To find the share of Si replaced by Ge that brings the lattice parameter a of TiSi2 (Cmcm) to 3.575 Å (within 0.001 Å), a series of SevenNet-l3i5 calculations was run in SevenNet. Runs are available only at 0, 5, 12.5 and 25 %.

Run 1 was made at 25 % and gave 3.594 Å. The first run used the setting at one end of the range, and its value came out too high. Only settings on one side remain, so 12.5 % is next. It gives 3.590 Å.

Continuing in the same direction to 5 % yields 3.580 Å. From the last two points, a linear estimate places the target at about 1.2 %. The run at 0 %, the closest setting, returns 3.575 Å. Since this is within tolerance, the search ends after four runs.